Let's search 11 crystals with the spinel structure for one whose elastic constant C11 comes to 248 GPa, within 3 GPa, calculating one candidate at a time with r2SCAN in the unnamed plane-wave code.

Here is the volume per atom for every candidate, taken from earlier calculations:

| candidate | volume per atom (Å³) |
|---|---|
| MgRh2O4 | 11.152 |
| Cd2SnO4 | 13.869 |
| ZnIn2O4 | 12.698 |
| Ga2CdO4 | 11.412 |
| MgIn2O4 | 12.779 |
| Sc2ZnO4 | 11.867 |
| ZnAl2O4 | 9.415 |
| ZnGa2O4 | 10.315 |
| In2CdO4 | 13.909 |
| Mg2SnO4 | 11.248 |
| Zn2SnO4 | 11.513 |

Because earlier results for crystals with the spinel structure show a larger volume per atom mostly paired with a lower elastic constant C11, the volume per atom guides which candidate to try. The search opens with In2CdO4, with an elastic constant C11 of 188 GPa. This undershoots. The search turns to Zn2SnO4, whose volume per atom is smaller at 11.513 Å³. The result is 212 GPa. The result lies below the target. The next candidate therefore has a smaller volume per atom, namely ZnGa2O4 at 10.315 Å³, and gives 271 GPa. If the change between the last two results were linear, the target would sit at a volume per atom of about 10.782 Å³. Among those left, MgRh2O4 is closest at 11.152 Å³. It gives 247 GPa. So this is the crystal we were looking for.